At which strain along [100] under uniaxial stress does the mean nearest-neighbour distance of Ba2SrTi3O9 (Cmmm) come to 2.1618 Å, within a tolerance of 0.0001 Å? Calculations with MACE-MPA-0, carried out in MACE, are used to answer this. Runs were possible at -1.2, 0, +1.2 and +2.4 % only, and the discussion below is confined to these settings.

Beginning at 0 %, the first run returns 2.1591 Å.
At +2.4 %, the calculation gives 2.1621 Å. This setting was selected because the preceding value was too low and because stretching a crystal usually moves its atoms apart.
With the target bracketed by the runs at 0 % and +2.4 %, the next setting, +1.2 %, is taken from between them. It yields 2.1618 Å.
The result at +1.2 %, 2.1618 Å, lies within the tolerance of the target, so that three runs suffice.

The entries below correspond to the runs just described and are given in the order of execution.

```
strain (%)  mean nearest-neighbour distance (Å)
0                                        2.1591
2.4                                      2.1621
1.2                                      2.1618
```